### Search over biaxial strain in the (0001) plane for a target in-plane stress of LaPt5 (P6/mmm)

Using GPAW with PBEsol, we change the biaxial strain in the (0001) plane for LaPt5 (P6/mmm) until its in-plane stress lies within 1.0 GPa of 4.9 GPa. Runs can be done only at -3, -1.5, +1.5 and +3 %.

Starting point: +3 %, giving 8.8 GPa.

So far the result is too high, and more stretching needs more tensile stress. The search therefore moves to +1.5 % and obtains 4.9 GPa.

After two runs, the search ends at +1.5 % with 4.9 GPa, which meets the target of 4.9 GPa.